## A crystal with a chosen maximum zone-centre phonon frequency without LO shift from among crystals that contain titanium

Which of 11 crystals that contain titanium has a maximum zone-centre phonon frequency without LO shift of 425.5 cm⁻¹, within 20.0 cm⁻¹? Calculations with PBEsol in the unnamed plane-wave code answer this, one candidate at a time.

As a starting point, the following table lists the volume per atom for each candidate, as known from earlier calculations.

| candidate | structure | volume per atom (Å³) |
|---|---|---|
| TiTaNb2N4 | P4mm | 10.231 |
| Mg4TiSiO8 | F-43m | 9.986 |
| Ti4CN3 | Pmmm | 9.430 |
| Ti4InGeC2 | P-6m2 | 13.840 |
| TiSi2 | Cmcm | 13.909 |
| CaTiF6 | Fm-3m | 17.396 |
| Ca2TiSnO6 | Fm-3m | 12.154 |
| TiSiC | I-4m2 | 11.544 |
| Ti2NbMoN4 | Cmmm | 9.763 |
| TiNbSe4 | Cmmm | 22.308 |
| Ti2TaWN2 | P4mm | 12.026 |

Earlier results for crystals that contain titanium show that those with a larger volume per atom mostly have a lower maximum zone-centre phonon frequency without LO shift. This guides the choice among the candidates.

We begin with Ti4CN3, for which the calculation gives 668.0 cm⁻¹. Being too high, this points towards a larger volume per atom. The candidate Ti4InGeC2, with a volume per atom of 13.840 Å³, gives 648.9 cm⁻¹. This is too high, so a crystal with a larger volume per atom comes next: CaTiF6, whose volume per atom is 17.396 Å³. It gives 641.7 cm⁻¹. As the last result is too high, we move to TiNbSe4, whose volume per atom is larger at 22.308 Å³, and obtain 328.3 cm⁻¹. The search ends after four runs without a crystal that meets the requirement. Both the values obtained and the guiding rule indicate that a volume per atom between 17.396 Å³ and 22.308 Å³ would be needed, yet no untried candidate has a volume per atom in that range. Of the crystals examined, TiNbSe4 came nearest, with 328.3 cm⁻¹.